A change in volume per atom of 12.637 %, within 0.600 %, is the target. The 10 candidates are point defects in crystals that contain hydrogen, and each is calculated individually with SevenNet-0 in SevenNet 0.13.0.

Earlier calculations provide the distance to the site's neighbours of the candidates. The following table summarises them.

| candidate | crystal structure | defect | mean distance to neighbours (Å) |
|---|---|---|---|
| Ca2AsH | P4/mmm | S-doped, cell of 32 atoms | 3.036 |
| AlHO2 | Pa-3 | P-doped, cell of 32 atoms | 1.444 |
| CaHClO | P6_3mc | 25% P | 1.465 |
| SrHF | I-4m2 | O-doped, +0.75% biaxial strain in the (001) plane, cell of 24 atoms | 2.440 |
| CaMgFeH6 | F-43m | Al-doped, cell of 36 atoms | 1.698 |
| BaAlSiH | P3m1 | 25% P, +0.5% biaxial strain in the (0001) plane | 2.504 |
| ZrCoH3 | Cmcm | 25% Ni | 1.733 |
| ZrH2 | I4/mmm | O-doped, cell of 48 atoms | 2.202 |
| CaMg3H8 | Immm | Ga-doped, cell of 24 atoms | 1.834 |
| LiH | rock salt | 12.5% Ni | 1.746 |

Within point defects in crystals that contain hydrogen, earlier results show a trend. Those whose distance to the site's neighbours is larger mostly have a change in volume per atom that is smaller. This trend guides which candidate is taken next.

Beginning with Al-doped CaMgFeH6, the calculated change in volume per atom is 5.383 %. Since the result is too low, P-doped AlHO2 is chosen next for its smaller distance to the site's neighbours of 1.444 Å. It yields 12.274 %. The target is reached with P-doped AlHO2, which gives 12.274 %, after two runs.